### Finding the strain along [0001] under uniaxial stress at which Zn5Se2S3 (R3m) reaches a target band gap

This search varies the strain along [0001] under uniaxial stress for Zn5Se2S3 (R3m) until its band gap comes within 0.01 eV of 1.47 eV. Each run uses PBEsol in Quantum ESPRESSO. Runs are possible only at -2.25, -1.5, -0.75 and 0 %.

We start at -2.25 % and get 1.51 eV.

The first run uses the setting at one end of the range and gives a value that is too high. Only settings on one side remain, so -1.5 % comes next. It gives 1.47 eV. That is within the tolerance. The search ends after two runs.